The aim of this search is to identify, among 12 crystals of space group I4/mcm, one whose bulk modulus equals 58 GPa to within 5 GPa. Each candidate was calculated individually with SevenNet at the SevenNet-l3i5 level. Each candidate's volume per atom is already known from earlier calculations, and the values are tabulated as follows.

| candidate | volume per atom (Å³) |
|---|---|
| Al5Co | 15.562 |
| RbO3 | 19.986 |
| InRuSn4 | 23.781 |
| Al5Ni | 15.652 |
| MnSi2 | 12.532 |
| FePb2 | 22.315 |
| In2Ni | 18.681 |
| NaO3 | 12.780 |
| WAs2 | 16.960 |
| Ba3HfO5 | 19.477 |
| W5SiB2 | 12.906 |
| Th2Al | 28.180 |

The choice of the next candidate draws on earlier results for crystals of space group I4/mcm, in which a larger volume per atom was mostly accompanied by a lower bulk modulus.

Starting with FePb2, the calculated bulk modulus is 77 GPa.

Since the result is too high, a candidate with a larger volume per atom was selected, namely InRuSn4 (23.781 Å³), which gives 55 GPa.

This crystal meets the requirement, and no further candidates were examined.